Our task is to find, among 9 crystals with the half-Heusler structure, a crystal whose longitudinal speed of sound equals 3.624 km/s within 0.100 km/s. Calculations with MACE-MPA-0 in MACE 0.3.16 are carried out for one candidate at a time.

For all candidates, the mean atomic mass is known in advance. The values are as follows.

```
candidate  mean atomic mass (u)
ScNiAs                       60
HfPtGe                      149
NaAlGe                       41
NbNiSi                       60
ZrCoP                        60
CdPtPb                      172
TiIrAs                      105
LaPtBi                      181
VRuSi                        60
```

The choice is guided by a tendency seen in earlier results for crystals with the half-Heusler structure: a higher mean atomic mass mostly goes with a lower longitudinal speed of sound.

We begin with ZrCoP, for which the calculation gives 6.468 km/s.

The value lies above the target, which points to a crystal with a higher mean atomic mass. For CdPtPb, with 172 u, the result is 2.505 km/s.

A straight line through the last two results puts the target at a mean atomic mass of about 140 u. Of the remaining candidates, HfPtGe comes nearest (149 u), and it gives 4.301 km/s.

Let us summarize the search. Following its rule and the results gathered, one expects the desired crystal to have a mean atomic mass no lower than 149 u and no higher than 172 u. Inspection of the remaining candidates shows that none has a mean atomic mass in this interval, so the search yields no crystal. For comparison, HfPtGe gave the closest value, 4.301 km/s, over the three runs carried out.